Determination of the biaxial strain in the (0001) plane at which MoTeSe (R3m) attains a specified density

At which biaxial strain in the (0001) plane does the density of MoTeSe (R3m) come to 7.457 g/cm³, to within 0.020 g/cm³? This is answered here by PBE+D3(BJ) calculations using VASP 6.6.1. No settings other than -2.4, -1.2, 0, +1.2 and +2.4 % are available for runs.

The initial run is carried out at -1.2 % and gives 7.824 g/cm³. A value that is too high has been obtained up to this point. Given that stretching a crystal usually lowers its density, the next run is made at +1.2 %. The result is 7.575 g/cm³. On a straight line through the last two results the target lies near +2.3 %. This is approximated by +2.4 %, which gives 7.457 g/cm³. With this result inside the tolerance, the search is complete after three runs.